The density of crystals that contain cobalt: a targeted search

Among 11 crystals that contain cobalt, we seek one whose density equals 10.1 g/cm³ within 0.2 g/cm³. The density is computed with EAM in LAMMPS 22 Jul 2025, for a single candidate per run.

For every candidate, the mean atomic mass is known beforehand. It is given in the following table.

```
candidate    structure  mean atomic mass (u)
CoCu2Ag           C2/m                    73
Fe6Co2Ni3Pt         Pm                    69
Co3Pd             Cmmm                    71
Co2NiCu2           R3m                    61
Co7Cu           P4/mmm                    60
Fe3Co2Ni2           Cm                    58
Fe2Co2NiPt        P4mm                    81
Co4NiCu5Pt2       Pmm2                    84
Ta2CoMo        Heusler                   129
CoCu2Ag          P-6m2                    73
Co2PdPt         P2_1/m                   105
```

Among crystals that contain cobalt, a higher mean atomic mass mostly goes with a higher density, as earlier results show. We use this to choose which candidate to calculate. We start with Co2PdPt and obtain a density of 13.4 g/cm³. The result is above the target. We therefore choose a candidate with a lower mean atomic mass, namely Fe6Co2Ni3Pt (69 u), and obtain 10.0 g/cm³. This crystal is therefore the one we were looking for, and the search ends after two runs.